Mean nearest-neighbour distance of Na3SbSe4 (I-43m) as a function of biaxial strain in the (001) plane

This section finds, by r2SCAN calculations in GPAW 26.7.0, the biaxial strain in the (001) plane at which the mean nearest-neighbour distance of Na3SbSe4 (I-43m) comes within 0.001 Å of 2.713 Å. Calculations are available only at 0, +0.5, +1 and +1.5 %.

An initial calculation at +1.5 % gives 2.716 Å.
The result is too high. The next setting, +1 %, was taken on the side indicated by the fact that stretching a crystal usually moves its atoms apart. It gave 2.713 Å.
This meets the target within the tolerance. No further runs were made.